The question was which biaxial strain in the (001) plane gave HfTi3O8 (Immm) a volume per atom of 10.931 Å³, within 0.030 Å³. It was answered with calculations using r2SCAN in VASP. Runs were possible only at the following settings: 0, +1.2, +2.4 and +3.6 %.

The first run, at +2.4 %, gave 11.378 Å³. Because stretching a crystal usually gives it more volume, a result that was too high indicated which side to search next. The workflow ran +1.2 % and obtained 11.157 Å³.

The last two runs, joined by a straight line, pointed to about 0.0 %. At 0 %, the closest available setting, the result was 10.938 Å³. With the result within the tolerance around the target of 10.931 Å³, the search was complete after three runs.